One candidate at a time, the density of 13 crystals with the cubic perovskite structure that contain hydrogen is calculated with PBEsol in GPAW until one comes to 2.70 g/cm³, within 0.20 g/cm³.

The table below lists the mean atomic mass already known for each candidate.

| candidate | mean atomic mass (u) |
|---|---|
| KCrH3 | 18.82 |
| BaInH3 | 51.03 |
| LiPbH3 | 43.43 |
| ZnCuH3 | 26.39 |
| KMgH3 | 13.29 |
| BaCuH3 | 40.78 |
| RbMnH3 | 28.69 |
| KNbH3 | 27.01 |
| BaLiH3 | 29.46 |
| KSnH3 | 32.17 |
| CaNiH3 | 20.36 |
| RbHgH3 | 57.82 |
| AuHgH3 | 80.12 |

Trend from earlier results, limited to crystals with the cubic perovskite structure that contain hydrogen: higher mean atomic mass, mostly higher density. Candidates are picked accordingly. First calculated: AuHgH3, at 11.78 g/cm³. Too high. The next choice is KMgH3, whose mean atomic mass is lower at 13.29 u. It yields 1.76 g/cm³. Joining the last two results by a straight line, the target corresponds to a mean atomic mass near 19.56 u. Next is KCrH3, at 18.82 u, giving 2.76 g/cm³. The target value 2.70 g/cm³ is met by this crystal, and the search stops.